Searching crystals of space group Imm2 for a wanted formation energy

Here we search 14 crystals of space group Imm2 for one whose formation energy comes to -2.7797 eV/atom within 0.1000 eV/atom. Calculations with PBE in Quantum ESPRESSO are run for one candidate at a time.

Here are the candidates with their mean atomic mass, which is known in advance.

| candidate | mean atomic mass (u) |
|---|---|
| Zr2HfTiN4 | 58 |
| Cd7Te2Se2S3 | 93 |
| Ca6SiGeO2 | 37 |
| BaTiAl2O6 | 34 |
| Hf3Ti | 146 |
| Ga2In3P5 | 64 |
| AlGa4N5 | 38 |
| Ga2InAs2P | 73 |
| SrHfAl2O6 | 42 |
| AlGa4P5 | 46 |
| Co4S5F3 | 38 |
| TiNbVN3 | 39 |
| GeBi2Te3Se | 136 |
| AlIn4P5 | 64 |

Our choice was guided by earlier results for crystals of space group Imm2, which show that those with a higher mean atomic mass mostly also have a higher formation energy.

1. We start with Zr2HfTiN4. Its formation energy is -1.6581 eV/atom.
2. That is too high. The next candidate should have a lower mean atomic mass, so we choose BaTiAl2O6, with 34 u, and obtain -2.7316 eV/atom.

We can stop here, since BaTiAl2O6, at -2.7316 eV/atom, is close enough to -2.7797 eV/atom. The search took two runs.